## Looking through crystals that contain germanium for a given effective electron mass

Here 10 crystals that contain germanium are checked one at a time for an effective electron mass of 0.195 mₑ, to within 0.020 mₑ, using PBEsol in VASP.

For reference, the table below gives the band gap of the candidates, taken from earlier calculations.

```
candidate,band gap (eV)
Si5GeSn3C9 (P31m),0.721
SiGe2 (Imma),0.330
GeC (R-3m),0.412
Cs4GeSnCl12 (R-3m),2.334
Mg3SiGe2N6 (P31c),0.533
HfSi2GeO8 (C2),4.539
Mg2TiGeO6 (P4/mmm),1.761
In4Si2GeSnO14 (Cm),2.164
Zr2Hf2Si3GeO16 (P-4m2),4.708
Ge3Sn3N8 (Imm2),0.501
```

Earlier results for crystals that contain germanium show that those with a larger band gap mostly have a larger effective electron mass. We use this to choose the next candidate. The first candidate is HfSi2GeO8. Its effective electron mass comes out at 0.620 mₑ. Since the result is too high, we turn to Cs4GeSnCl12, which has a smaller band gap (2.334 eV). It gives 0.602 mₑ. That is above the target. A crystal with a smaller band gap should help, so Si5GeSn3C9 (0.721 eV) is next, giving 0.310 mₑ. The result is too high. We move to SiGe2, whose band gap is smaller at 0.330 eV, and get 0.186 mₑ. That fits the target of 0.195 mₑ. The crystal is found after four runs.